We look for a Sommerfeld coefficient of 5.918 mJ/(K²·mol of atoms), within 0.200 mJ/(K²·mol of atoms), among 11 crystals of space group P-6m2. Each candidate is calculated separately. The method is PBEsol+DMFT, the program w2dynamics. We did not relax the structures again. They had been relaxed with r2SCAN before. The DMFT results are for the paramagnetic state at 600 K. Earlier calculations give the quasiparticle mass enhancement of each candidate. The table below lists them.

```
candidate  mass enhancement
TaPt6Mo                 1.1
Al3Ru3W2                1.1
Sc7Ti                   1.1
WMoN2                   1.1
TaNbC2                  1.0
TaMoN2                  1.1
GaRu3Ge2                1.4
NbMoN2                  1.1
Mo2P3                   1.1
VMoN2                   1.2
Zr2Ta2VN5               1.0
```

For crystals of space group P-6m2, earlier results link quasiparticle mass enhancement and Sommerfeld coefficient. Where the quasiparticle mass enhancement is larger, the Sommerfeld coefficient is mostly larger too. This helps us pick candidates. The first candidate is TaMoN2. Its Sommerfeld coefficient comes out as 1.319 mJ/(K²·mol of atoms). The value is below the target. Next comes GaRu3Ge2, whose quasiparticle mass enhancement is larger at 1.4. The result is 6.025 mJ/(K²·mol of atoms). With this crystal the search is complete.